Refractive index of CsCl (rock salt) tuned by pressure

Task: find the pressure at which the refractive index of CsCl (rock salt) reached 1.649, within 0.006. Calculations were run with PBEsol in ABINIT 10.8.3. Settings available for the runs: 0, 1.5, 3 and 6 GPa. Nothing in between could be run.

First run at 0 GPa: 1.582. The first run had used a setting at one end of the range, and its result was too low. Only settings on one side were left, so 1.5 GPa came next. It gave 1.621. Fitting a straight line to the last two runs gave about 2.6 GPa. The closest setting on hand, 3 GPa, was run next and gave 1.651. This result was close enough to the target of 1.649, within the tolerance, and the search was finished.